This search goes through 12 crystals of space group R3, calculating one longitudinal speed of sound at a time with PET-MAD-S 1.6+D3(BJ) in UPET, until one comes within 0.20 km/s of 4.50 km/s.

For each candidate we already have the mean nearest-neighbour distance from previous calculations:

| candidate | mean nearest-neighbour distance (Å) |
|---|---|
| Li2VBiO6 | 1.8796 |
| SiBPN4 | 1.4930 |
| Hg3SeS2 | 2.5704 |
| Sc3Ga3WO12 | 1.9217 |
| La2CdNiO6 | 2.0184 |
| Ga3In3WO12 | 1.9390 |
| Hf3Si3N8 | 1.7957 |
| AlGaIn2S6 | 2.4381 |
| Si3Ge3N8 | 1.7562 |
| Li2BiSbO6 | 1.9694 |
| ScAlGa2Se6 | 2.5168 |
| Al3Ga3WO12 | 1.8817 |

The choice of candidate is guided by earlier results for crystals of space group R3, in which a larger mean nearest-neighbour distance mostly came with a lower longitudinal speed of sound.

For Sc3Ga3WO12, the first candidate, the calculated longitudinal speed of sound is 6.72 km/s.

Too high. The next choice is AlGaIn2S6, with a larger mean nearest-neighbour distance of 2.4381 Å, and it yields 5.58 km/s.

The value lies above the target. We therefore choose a crystal with a larger mean nearest-neighbour distance, namely Hg3SeS2 (2.5704 Å), which gives 3.00 km/s.

Drawing a straight line through the previous two points, the target should be near a mean nearest-neighbour distance of 2.4935 Å. The nearest remaining candidate is ScAlGa2Se6, at 2.5168 Å, which gives 4.48 km/s.

Since this is close enough to 4.50 km/s, we have found the crystal and stop here after four runs.